Sought: the strain along [11-20] under uniaxial stress that brings the transverse strain of MoSeS (R3m) to -0.196 %, within 0.030 %. Each run uses GFN1-xTB in tblite. The available settings are -2, -1, +1 and +2 %. No other setting can be run.

First, -2 %: the run gives 0.343 %. It is known that a crystal that is stretched in one direction usually shrinks across it. Because the current value is too high, the next run used -1 % and obtained 0.165 %.

A linear estimate puts the target at roughly +1.0 %, so the next run is at +1 %, the closest setting. It gives -0.182 %. Since the result is within the tolerance, the search ends.